Goal of this workflow: among 12 crystals that contain tin, find one whose band gap is within 0.20 eV of 3.85 eV. The candidates are calculated one at a time in the unnamed code at the HSEsol level. We started from structures that had been relaxed with PBEsol.

We already have the mean atomic mass of all candidates. Here it is:

| candidate | mean atomic mass (u) |
|---|---|
| Ti2Si3SnO12 (P1) | 27 |
| BaMn2Sn2 (I4/mmm) | 97 |
| CdSnPbH2 (P3m1) | 88 |
| Ba2RuSnO6 (P4/mmm) | 59 |
| Si3Ge5Sn2 (R3m) | 68 |
| MgSnN2 (P3m1) | 43 |
| Si5Sn7 (C2) | 81 |
| Cs2SnI6 (Fm-3m) | 127 |
| MgSnO3 (R32) | 38 |
| ZnSnO3 (R32) | 46 |
| Si4SnC5 (I-4m2) | 29 |
| BaSnO3 (P6_3/mmc) | 61 |

Among crystals that contain tin, a higher mean atomic mass has mostly gone with a smaller band gap in earlier results, and the search uses this to choose candidates.

We start with Ti2Si3SnO12, which gives 5.44 eV. We need to come down, so we try Ba2RuSnO6, whose mean atomic mass of 59 u is higher. The calculation gives 0.00 eV. Going by a straight line through the last two points, the target should sit at a mean atomic mass of about 36 u. The best match still available is MgSnO3, with 38 u. Its result is 3.90 eV. The result lies within the tolerance, which makes this crystal the answer.